## The strain along [010] under uniaxial stress required for a target volume per atom in Ti6CN5 (P2/m)

A series of PBEsol calculations with VASP 6.6.1 was used to identify the strain along [010] under uniaxial stress at which the volume per atom of Ti6CN5 (P2/m) comes to 9.329 Å³, within 0.010 Å³. Calculations are available only at the following settings: -3, -1.5, 0, +1.5 and +3 %.

The search started at 0 % with a result of 9.400 Å³.

Because stretching a crystal usually gives it more volume, a value that is too high indicates on which side the target lies. The next run was therefore made at -3 % and yielded 9.255 Å³.

A linear estimate from the last two results places the target near -1.5 %. At the closest available setting, -1.5 %, we obtain 9.327 Å³.

The result is within the tolerance, so no further runs were required.